We look for the biaxial strain in the (100) plane that gives Si3GeO8 (C2) an in-plane stress of 0.25 GPa, to within 0.05 GPa. Each run is a rigid-ion Morse calculation in LAMMPS. Only a limited set of settings is available. It consists of -2, -1, +1 and +2 %.

The first run, at -2 %, gives -0.65 GPa.

We know that more stretching needs more tensile stress. The current value is too low. This points to +1 % as the next setting. The result is 0.22 GPa. Close enough. The target of 0.25 GPa is reached, and the search ends after two runs.